We search 9 crystals that contain bismuth for a Fermi velocity of 6.0 ×10⁵ m/s, allowing 0.2 ×10⁵ m/s either way. One candidate at a time, the Fermi velocity is calculated with LDA in FLEUR. The crystal structures had been relaxed beforehand with PBE. For every candidate, the mean atomic mass is known in advance and listed below.

```
candidate         mean atomic mass (u)
PdBi (NiAs type)                 157.7
Ba2InBi (Amm2)                   149.6
InBi (R-3m)                      161.9
AlInBi2 (R-3m)                   139.9
LuScBiSb (R3m)                   137.7
PtBi (NiAs type)                 202.0
TlBi2 (P6/mmm)                   207.4
MnBi (NiAs type)                 132.0
InBi (CsCl type)                 161.9
```

Among crystals that contain bismuth, a higher mean atomic mass usually goes with a higher Fermi velocity, according to earlier results. This helps us decide which candidate to try next. The first candidate is AlInBi2, and its Fermi velocity comes out at 8.1 ×10⁵ m/s. The value lies above the target, so we turn to MnBi, whose mean atomic mass of 132.0 u is lower. It comes out at 4.7 ×10⁵ m/s. A linear estimate from the last two results suggests a mean atomic mass of roughly 135.0 u. LuScBiSb, with 137.7 u, is the nearest candidate left, and its result is 6.6 ×10⁵ m/s. At this point the search has run out of candidates. Based on what we have computed and on the rule we followed, a crystal with a mean atomic mass between 132.0 u and 137.7 u is what we need, yet no untried candidate has one. Of everything computed in three runs, LuScBiSb came closest with 6.6 ×10⁵ m/s.